Our task is to find the biaxial strain in the (001) plane at which TiAlNi2 (Heusler) has an in-plane stress of −1.55 GPa, within 0.30 GPa. Calculations with PBEsol, run in Quantum ESPRESSO 7.5, will answer it. We can carry out runs at -1.6, -0.8, +0.8 and +1.6 % and at no other settings.

At +1.6 %, the starting point, the result is 3.09 GPa. So far the value is too high. Physics gives a clear hint here: more stretching needs more tensile stress. Following that hint, we move to +0.8 % and obtain 1.49 GPa. The last two points, joined by a straight line, reach the target at about −0.72 %. At −0.8 %, the nearest setting, the result is −1.42 GPa. This result lies within the tolerance, which completes the search.